**Finding the crystal among crystals that contain cadmium with the wanted formation energy**

Which of these 15 crystals that contain cadmium has a formation energy of -0.2044 eV/atom, within 0.0400 eV/atom? We calculate the formation energy one candidate at a time with r2SCAN in VASP. For guidance we have the mean atomic mass of all candidates, as follows:

```json
[
  {"candidate": "Cd5PbSe3S3", "structure": "P3m1", "mean atomic mass (u)": 92},
  {"candidate": "LaCeCd3Pb3", "structure": "P-4m2", "mean atomic mass (u)": 155},
  {"candidate": "CdHgO2", "structure": "P4/nmm", "mean atomic mass (u)": 86},
  {"candidate": "CdHg5Te6", "structure": "P1", "mean atomic mass (u)": 157},
  {"candidate": "Cd6Se5S", "structure": "R3", "mean atomic mass (u)": 92},
  {"candidate": "CdPd2", "structure": "cubic Laves", "mean atomic mass (u)": 108},
  {"candidate": "Cd4TeSeS2", "structure": "Pmmm", "mean atomic mass (u)": 90},
  {"candidate": "AlInCdTe4", "structure": "I-4", "mean atomic mass (u)": 109},
  {"candidate": "In2CdSnAs2P2", "structure": "Fmm2", "mean atomic mass (u)": 84},
  {"candidate": "CdCl2", "structure": "Pbcn", "mean atomic mass (u)": 61},
  {"candidate": "RbCdI3", "structure": "P6_3mc", "mean atomic mass (u)": 116},
  {"candidate": "Cd3Hg2Se2S3", "structure": "R3m", "mean atomic mass (u)": 99},
  {"candidate": "Cd2AsI", "structure": "P-6m2", "mean atomic mass (u)": 107},
  {"candidate": "CdSnPb2S4", "structure": "P4/mmm", "mean atomic mass (u)": 97},
  {"candidate": "ZnCdC2O6", "structure": "R-3", "mean atomic mass (u)": 30}
]
```

In earlier results for crystals that contain cadmium, those with a higher mean atomic mass have tended to show a higher formation energy, and we use that to choose the next candidate. Our first calculation, for CdHgO2, gives -0.7473 eV/atom. The result is below the target, so the next pick has a higher mean atomic mass. That is RbCdI3, with 116 u, and it gives -1.2383 eV/atom. Contrary to the rule of thumb, RbCdI3 took us further from the target. Clearly the mean atomic mass doesn't decide everything, and the search goes on. Since we fell short, the next candidate is CdHg5Te6, whose mean atomic mass is higher at 157 u. It comes out at -0.2078 eV/atom. So this is the crystal we were looking for, and the search ends after three runs.